Calculations with r2SCAN in the unnamed code are used to locate the pressure at which ZrRuPb2O6 (Fm-3m) has a density of 9.056 g/cm³, within 0.030 g/cm³. Calculations are available only at 0, 2, 4 and 8 GPa.

The first run, at 0 GPa, gives 8.796 g/cm³. So far the value is too low. It is known that pressure raises the density. The next run accordingly used 4 GPa and obtained 8.979 g/cm³. Moving further in the same direction, to 8 GPa, gives 9.150 g/cm³. Between 4 GPa and 8 GPa no further setting is available, and neither of their results lies within the tolerance of the target value. The target, 9.056 g/cm³, would be reached at about 5.8 GPa on a straight line between them. The closest result is that of 4 GPa, 8.979 g/cm³.